# Searching among crystals of space group Cm that contain bromine for a crystal with a set formation energy

I search 8 crystals of space group Cm that contain bromine for a formation energy of -0.6783 eV/atom, within 0.0500 eV/atom, calculating each candidate in turn with PET-OMat-S in UPET. From earlier calculations I already have the mean nearest-neighbour distance for every candidate:

```
candidate      mean nearest-neighbour distance (Å)
Ca4I5Br3                                    3.0152
Cs2LiSbIBr5                                 2.8590
Ca2Si2As3Br3                                2.5706
Ca2Si2As2PBr3                               2.5465
Ca4IBr7                                     2.9312
Rb2Sn4Br5Cl5                                2.8214
Cs2Sn4Br5Cl5                                2.8308
CsGeBr2Cl                                   2.7746
```

In earlier results for crystals of space group Cm that contain bromine, the formation energy mostly went down when the mean nearest-neighbour distance went up. This guides the search. First I calculate Rb2Sn4Br5Cl5 and get -1.3195 eV/atom. Too low, so I move to a smaller mean nearest-neighbour distance and pick Ca2Si2As3Br3 (2.5706 Å). The result is -0.6914 eV/atom. The result lies within the tolerance, so this crystal is the one sought.